Target: a band gap of 2.1 eV for CaSnO3 (R3m), within 0.1 eV. The pressure is varied. Runs use PBE in CP2K. Geometries were not relaxed here. They were taken from a relaxation with LDA. Runs are available only at 0, 4, 8 and 16 GPa.

The first run is at 0 GPa. It gives 1.8 eV. First run: extreme setting, value too low. Remaining settings lie on one side. Run at 4 GPa gives 2.1 eV. This is within the tolerance. The search ends.